The film height of PtSe2 (single layer) depends on the biaxial strain in its plane. We look for the biaxial strain in its plane at which it equals 2.670 Å, within 0.010 Å. All runs use PBEsol in GPAW. Runs are possible only at the settings -1.5, 0, +1.5 and +3 %.

Step 1: run at 0 %. The value is 2.599 Å. That is too low. A single point does not show the trend. A run at -1.5 % gives 2.664 Å. The tolerance is met. The search took two runs.